Which of 8 crystals of space group P2/c that contain oxygen has a minimum direct gap of 4.7 eV, within 0.1 eV? The minimum direct gap is calculated with r2SCAN in the unnamed code, one candidate at a time.

The formation energy of each candidate is known from earlier calculations:

```
candidate,formation energy (eV/atom)
TaInO4,-2.63
LaTaO4,-3.52
NbTlO4,-2.04
NbInO4,-2.51
NbBiO4,-2.29
ScTaO4,-3.49
ZnMoO4,-1.98
TaAlO4,-3.20
```

For crystals of space group P2/c that contain oxygen, earlier results suggest that formation energy and minimum direct gap move in opposite directions: a higher formation energy usually means a smaller minimum direct gap. This is how the candidates are chosen. The first candidate is NbBiO4, with a minimum direct gap of 2.5 eV. The result is too low. We move to a crystal with a lower formation energy, ScTaO4 (-3.49 eV/atom), which gives 4.7 eV. So this crystal meets the target 4.7 eV, and no further candidates need to be checked.